**Tuning the mean nearest-neighbour distance of TaC (rock salt) by share of Ta replaced by Nb**

Using LAK in VASP, we looked for the share of Ta replaced by Nb at which the mean nearest-neighbour distance of TaC (rock salt) comes to 2.2490 Å, allowing a deviation of 0.0005 Å. The available runs are restricted to 0, 25, 50, 75 and 100 %, and intermediate settings were not computed.

At 50 %, the starting point, the result is 2.2512 Å. The value is above the target, but a single run gives no direction, so we tried 100 % next and obtained 2.2561 Å. By a linear estimate from the last two results the target lies near 28 %, so the next run was at 25 %, the closest available, giving 2.2489 Å. This lies within the tolerance around the target of 2.2490 Å, so the search ends after three runs.

For reference, the runs just described are summarised below in the order in which they were performed.

\begin{tabular}{lr}
\hline
share replaced (\%) & mean nearest-neighbour distance (Å) \\
\hline
50 & 2.2512 \\
100 & 2.2561 \\
25 & 2.2489 \\
\hline
\end{tabular}